Using LDA in CP2K 2026.2, we search for the biaxial strain in the (001) plane that gives Zn5HgSe6 (Pm) a volume per atom of 22.772 Å³, within 0.040 Å³. At settings other than -1, 0, +1 and +2 %, no runs could be done.

A first run at +1 % results in 23.064 Å³.

Up to this point the value was too high. It is known that stretching a crystal usually gives it more volume, so the search moved to 0 % and obtained 22.772 Å³. This meets the target within the tolerance, which ended the search.